This section follows a search for the pressure that brings the density of Li2GaAu (F-43m) to 8.4 g/cm³, with a tolerance of 0.1 g/cm³, based on r2SCAN runs in the unnamed plane-wave code. Runs are available at 0, 5, 10 and 15 GPa and at no other settings, which means the setting in question can only be one of these.

The initial run is made at 0 GPa and gives 7.9 g/cm³. It is known that pressure raises the density. With the current value too low, this pointed the search toward 5 GPa, and the run there gave 8.4 g/cm³. That is close enough to 8.4 g/cm³ to fall within the tolerance, and no further runs were needed.